The target is a lattice parameter c of 16.14 Å for ScAlN2 (R3m), within 0.02 Å, and the setting to be found is the pressure. All runs use r2SCAN in VASP. The available settings are limited to 0, 4, 8 and 16 GPa, and no runs are possible between or beyond them.

A first run at 0 GPa gives 16.25 Å. The value so far is too high. Since pressure usually shortens the lattice parameters, the next run moves to 4 GPa, which gives 16.15 Å. That result is close enough to 16.14 Å, and the search stops.